### Selecting from crystals that contain cobalt by formation energy

This search covers 9 crystals that contain cobalt and targets a formation energy of −0.8588 eV/atom within 0.0400 eV/atom. The formation energy is calculated for each candidate in turn, with PBEsol in GPAW.

For all candidates, the mean atomic mass is known in advance:

| candidate | mean atomic mass (u) |
|---|---|
| CoW6Mo (P-6m2) | 157.24 |
| CoPdTeO (R3m) | 77.24 |
| InCoCuAg (P3m1) | 86.29 |
| Co2PdPtO4 (C2/m) | 60.42 |
| HfCoNiSi2 (C2) | 70.46 |
| VCoO4 (Cmmm) | 28.98 |
| CoCu2Pt2Rh (Pmm2) | 113.18 |
| NbCo2Ag (Pm-3m) | 79.66 |
| Fe5CoNiPt (P4/mmm) | 73.99 |

For crystals that contain cobalt, earlier results suggest that the formation energy is mostly higher where the mean atomic mass is higher, and the search follows this trend.

1. The first result, for Fe5CoNiPt, is −0.0158 eV/atom.
2. To bring the value down, the search moves to a lower mean atomic mass and takes Co2PdPtO4 (60.42 u), which gives −0.8845 eV/atom.

That matches the target of −0.8588 eV/atom, so this is the crystal sought.